The task is to find the strain along [0001] under uniaxial stress at which the transverse strain of Ga2In2AsP3 (R3m) reaches 0.359 %, within 0.070 %. We answer this with PBEsol calculations in VASP. In this workflow the setting can take the values -3, -1.5, +1.5 and +3 % and nothing in between.

We start at -3 % and obtain 0.750 %.

The next run uses +1.5 %. It was chosen because the value so far is too high and because a crystal that is stretched in one direction usually shrinks across it. The result is -0.325 %.

The linear estimate from the last two runs is about -1.4 %, so the next run is at -1.5 %, the nearest available setting. It gives 0.360 %.

With that, the target is reached within the tolerance and the workflow stops.